### Band gap among crystals of space group Pm

Target: band gap of 1.9 eV, tolerance 0.1 eV, among 8 crystals of space group Pm. Band gap is computed per candidate, using HSE06@PBE in GPAW. The crystal structures used here had been relaxed with PBE.

Mean atomic mass is already known for all candidates:

```json
[
  {"candidate": "Ge3PbTe2SeS", "mean atomic mass (u)": 98.92},
  {"candidate": "ZrHfGe2O8", "mean atomic mass (u)": 45.25},
  {"candidate": "Si5GeN8", "mean atomic mass (u)": 23.22},
  {"candidate": "Al2In2CdHgO8", "mean atomic mass (u)": 51.76},
  {"candidate": "CsRbP2H4O8", "mean atomic mass (u)": 25.77},
  {"candidate": "TaNbO5", "mean atomic mass (u)": 50.55},
  {"candidate": "Mg3Zn2CdTe6", "mean atomic mass (u)": 90.14},
  {"candidate": "Al5InN6", "mean atomic mass (u)": 27.81}
]
```

Guide for the selection: in earlier results for crystals of space group Pm, mean atomic masses and band gaps mostly move in opposite directions. Starting point Si5GeN8, result 5.4 eV. The result is above target, so Mg3Zn2CdTe6, with a higher mean atomic mass of 90.14 u, is next. It gives 1.9 eV. Match found after two runs: this is the crystal that was sought.